Searching among crystals that contain cadmium for a chosen maximum zone-centre phonon frequency without LO shift

This study searches among 10 crystals that contain cadmium for one with a maximum zone-centre phonon frequency without LO shift of 209 cm⁻¹, to within 20 cm⁻¹, calculating candidates one by one with rVV10 in the unnamed code. For each candidate, the mean nearest-neighbour distance has been computed before. The following table lists these values.

```
candidate         mean nearest-neighbour distance (Å)
CdH6C2 (P2_1/c)                                 1.215
CdI2 (R-3m)                                     3.043
CdGe2Br6 (P-3m1)                                2.851
CdPbPF (P4/nmm)                                 2.659
CdSnO2 (P4mm)                                   2.245
CdHg3O4 (Pm)                                    2.094
Cd3SnTe2Se2 (Pm)                                2.918
CdSn3O4 (P4mm)                                  2.250
CdHgS2 (P-6m2)                                  2.509
CdPbO2 (P4mm)                                   2.311
```

Earlier results for crystals that contain cadmium show that those with a larger mean nearest-neighbour distance mostly have a lower maximum zone-centre phonon frequency without LO shift. This trend guides the choice of the next candidate. Starting with CdHgS2, we obtain 268 cm⁻¹. Since the last result is too high, CdGe2Br6 is chosen next for its larger mean nearest-neighbour distance of 2.851 Å. The calculation gives 204 cm⁻¹. The result falls within the tolerance, so this crystal is the one sought, found after two runs.